Which pressure gives In3Te2S (I4/mmm) a lattice parameter c of 17.9609 Å, within 0.0300 Å? To find out, we calculate the lattice parameter c with r2SCAN in the unnamed plane-wave code at several settings. Only the settings 0, 1.5, 3 and 6 GPa are open to calculation, and no values in between can be tried.

The first run, at 6 GPa, gives 17.4398 Å. So far the value is too low. Physics gives a clear hint here: pressure usually shortens the lattice parameters. Following that hint, we move to 1.5 GPa and obtain 17.8002 Å. By a straight-line estimate from the two latest runs, we need about -0.5 GPa. The closest setting is 0 GPa, which gives 17.9707 Å. The search is finished, since this value is close enough to 17.9609 Å. It took three runs.